# Search for a specified minimum direct gap in crystals that contain zinc

This section identifies which of 14 crystals that contain zinc reaches a minimum direct gap of 1.412 eV to within 0.060 eV. Each candidate is calculated in turn with PBE in SIESTA. The mean nearest-neighbour distance of each candidate is known from earlier calculations and is listed below.

```
candidate    structure  mean nearest-neighbour distance (Å)
ZnIn2Se4          Aem2                                 2.58
ZnCr2O4       I4_1/amd                                 1.99
ZnAg2SiS4        I-42m                                 2.31
ZnCdTe2            R3m                                 2.75
Mg4ZnTe3S2         R3m                                 2.61
MgZnO2           P-6m2                                 2.04
Zn6SnTe6Se          Cm                                 2.70
CaZnO2            P3m1                                 2.06
ZnCd4Te3S2         R3m                                 2.66
Zn4SiGeO8         P3m1                                 1.84
MgZn3TeSe2S         Pm                                 2.50
ZnBe3O4          I-42m                                 1.71
Zn4CdO5           Imm2                                 2.01
CaZn3O4           P3m1                                 2.02
```

Among crystals that contain zinc, a larger mean nearest-neighbour distance mostly goes with a smaller minimum direct gap, according to earlier results. The search uses this trend. We start with CaZn3O4, which gives 0.831 eV. Since the result falls short of the target, the next candidate has a smaller mean nearest-neighbour distance. This is Zn4SiGeO8 (1.84 Å), which gives 1.865 eV. From the last two results, a linear estimate suggests a mean nearest-neighbour distance of about 1.92 Å. Among the remaining crystals, ZnCr2O4 (1.99 Å) is closest, and its value is 1.360 eV. This crystal meets the target, and no further candidates are examined.